Which of 8 crystals that contain gallium has an effective hole mass of 0.21 mₑ, within 0.01 mₑ? To find out, we run PBEsol+D3 calculations in SIESTA 5.4.2, one candidate per run. These calculations start from structures relaxed earlier with another method, namely r2SCAN.

Here is the band gap for every candidate, taken from earlier calculations:

```
candidate,structure,band gap (eV)
AlGa3As3P,Cm,1.040
AlGa2In3P6,Pm,1.151
Ga2AsP,Pmn2_1,1.076
Al2Ga3InN6,R3,2.053
AlGaAg2Te4,I-4,0.753
AlGaAg2Se4,I-4,0.883
AlGaAg2S4,I-4,1.644
Al2GaSbAsP,P1,1.128
```

We can lean on earlier results here. For crystals that contain gallium, a larger band gap mostly comes with a larger effective hole mass.

Our first calculation is for Ga2AsP, which comes to 0.16 mₑ. This undershoots. The search turns to AlGa2In3P6, whose band gap is larger at 1.151 eV. The result is 0.21 mₑ. So the search is over, since this crystal is the one being looked for.